Reaching a target phonon-limited resistivity at 300 K for NbB2 (P6/mmm) by adjusting the biaxial strain in the (11-20) plane

Here is our question. At which biaxial strain in the (11-20) plane does the phonon-limited resistivity at 300 K of NbB2 (P6/mmm) reach 9.1 μΩ cm, within 0.2 μΩ cm? We answer it with r2SCAN calculations in the unnamed plane-wave code. Only the following settings can be chosen for a run: -1, 0, +1 and +2 %.

Our starting point is 0 %. There the calculation gives 9.8 μΩ cm. The target is lower than this. With only one run, the direction is unknown. So we also calculate at +1 %, which yields 10.9 μΩ cm. Let us use a straight line through the last two results. It suggests about -0.6 %. The closest setting we can run is -1 %. The result there is 9.0 μΩ cm. That is what we wanted. The target of 9.1 μΩ cm is reached within the tolerance, and the search ends after three runs.

For reference, the following table collects all the runs in the order we made them.

```
strain (%)  resistivity from phonons at 300 K (μΩ cm)
0                                                 9.8
1                                                10.9
-1                                                9.0
```